At which biaxial strain in the (11-20) plane does SiO2 (P6_222) reach a density of 2.292 g/cm³, within 0.005 g/cm³? We determine this by PBE calculations with GPAW. No settings other than -2, -1, 0, +1 and +2 % can be used for a run.

The starting point is 0 %, with a result of 2.339 g/cm³.

Known from physics: stretching a crystal usually lowers its density. With the current value too high, the search moves to +1 % and obtains 2.317 g/cm³.

A straight line through the two latest points gives about +2.1 %. We run the nearest available setting, +2 %, and get 2.295 g/cm³.

This lies within the tolerance around the target of 2.292 g/cm³, so the search ends after three runs.

The table that follows records each run in turn, in the order of execution.

| strain (%) | density (g/cm³) |
|---|---|
| 0 | 2.339 |
| 1 | 2.317 |
| 2 | 2.295 |